**Which of the crystals that contain lead has the wanted formation energy**

Goal: among 10 crystals that contain lead, find one whose formation energy is −0.737 eV/atom within 0.090 eV/atom. Calculations use LDA in VASP, one crystal at a time.

Here is the mean nearest-neighbour distance of each candidate, taken from earlier calculations.

```
candidate             mean nearest-neighbour distance (Å)
NbInPb2O6 (Amm2)                                   2.0222
SiSnPbO6 (P2)                                      1.7629
Mg2PbPBr3 (P4/mmm)                                 2.8064
ZrHfPb2O6 (P4/mmm)                                 2.2117
BaTi2PbO6 (P4/mmm)                                 2.1144
Pb2SeS (C2/m)                                      2.9556
Sr2TiPbO6 (P4/mmm)                                 2.1290
Ca2Au2Pb (P4/mbm)                                  2.8995
Zr2TiSnPb4O12 (I4mm)                               2.0755
Mg3Ag4Pt4Pb (Pmm2)                                 2.7347
```

For crystals that contain lead, those with a larger mean nearest-neighbour distance mostly have a higher formation energy. We use this to choose the next candidate.

1. We start with BaTi2PbO6, which gives −3.100 eV/atom.
2. The value is below the target. We move to a larger mean nearest-neighbour distance and try Pb2SeS (2.9556 Å), which gives −0.567 eV/atom.
3. From the last two results, a straight line gives about 2.8991 Å for the mean nearest-neighbour distance. We take Ca2Au2Pb (2.8995 Å) and get −0.747 eV/atom.

The result meets the target of −0.737 eV/atom, so this is our crystal.